A search of crystals of three elements for a specified band gap

From 15 crystals of three elements, a crystal is to be identified whose band gap is 1.926 eV, within 0.100 eV. The band gap is obtained one candidate at a time from HSE06@PBE calculations in GPAW 26.7.0. Prior to the calculations, each crystal structure had been relaxed with PBE. Already known for all candidates is the mean atomic mass, listed in the table below.

```
candidate          mean atomic mass (u)
Y2GeS4 (I-4m2)                    54.10
Ga4As3P (P-43m)                   66.83
Al2GaP3 (I-4m2)                   36.10
Al4Sb3As (Amm2)                   68.52
La3NbO7 (Cmmm)                    56.51
Al2CdSe4 (spinel)                 68.89
AlInO3 (R3m)                      37.96
AgReS4 (I4_1/amd)                 70.39
LiBeAs (P6_3/mmc)                 30.29
SiGeC14 (Imm2)                    16.80
ZrSi2O6 (C2)                      27.04
Pb3Te2S (P-3m1)                  151.48
Ca3Se2S (P3m1)                    51.71
YNbO4 (Cmmm)                      40.97
HgPdO2 (Pmna)                     84.75
```

The choice is guided by earlier results for crystals of three elements: where the mean atomic mass is higher, the band gap mostly takes a smaller value.

1. The first crystal calculated is ZrSi2O6, with a result of 6.869 eV.
2. Since the value is too high, a candidate with a higher mean atomic mass is chosen, namely Pb3Te2S (151.48 u). The calculation gives 0.943 eV.
3. Since the value is too low, a candidate with a lower mean atomic mass is chosen, namely HgPdO2 (84.75 u). The calculation gives 1.153 eV.
4. To raise the result, the search moves to a lower mean atomic mass: Al2CdSe4, with 68.89 u, gives 2.129 eV.
5. The last two results, joined by a straight line, point to a mean atomic mass of about 72.19 u. The nearest candidate left is AgReS4 (70.39 u), which gives 2.020 eV.

This lies within the tolerance, and the crystal is accordingly the one sought.